Which of the crystals of space group R-3c has the wanted minimum direct gap?

Which of 8 crystals of space group R-3c has a minimum direct gap of 1.404 eV, to within 0.080 eV? We calculate the minimum direct gap for one candidate at a time, using PBE in FLEUR. The calculations were done on structures relaxed beforehand with a separate method, LDA.

The table below gives the mean atomic mass of each candidate, which is known in advance.

| candidate | mean atomic mass (u) |
|---|---|
| LaScO3 | 46.4 |
| Al2O3 | 20.4 |
| LiNbO3 | 29.6 |
| In2O3 | 55.5 |
| Sc2O3 | 27.6 |
| Y2O3 | 45.2 |
| LaGaO3 | 51.3 |
| Ga2O3 | 37.5 |

Earlier results for crystals of space group R-3c show that mean atomic mass and minimum direct gap mostly move in opposite directions, so that a higher mean atomic mass tends to go with a smaller value of minimum direct gap. We use this to guide the choice among the candidates.

We start with LaScO3, for which the calculation gives 4.116 eV. The value lies above the target, so the next candidate should have a higher mean atomic mass. We take In2O3, with 55.5 u, and obtain 1.442 eV. This crystal is therefore the one we were looking for.